A search over biaxial strain in the (0001) plane for a given maximum zone-centre phonon frequency without LO shift in WSe2 (P6_3/mmc)

The question is at which biaxial strain in the (0001) plane the maximum zone-centre phonon frequency without LO shift of WSe2 (P6_3/mmc) reaches 302.4 cm⁻¹, to within 0.6 cm⁻¹. We answer it by calculation with PBE+D3(BJ) in GPAW 26.7.0. The calculations are limited to a fixed set of settings, namely -2, -1, 0, +1 and +2 %, and no values in between are available.

Starting at +1 %, we find 304.2 cm⁻¹. We are too high, but one run does not show which direction lowers the value. A second run at -1 % gives 309.6 cm⁻¹. If we draw a straight line through the last two points, it meets the target near +1.7 %. We take +2 %, the closest setting we have, and obtain 301.1 cm⁻¹. Here the search ends without a match. The settings +1 % and +2 % are neighbours, and the target of 302.4 cm⁻¹ falls between their results, but neither result lies within the tolerance. The closer of the two is +2 %, at 301.1 cm⁻¹. A straight line between the two results would reach the target at about +1.6 %.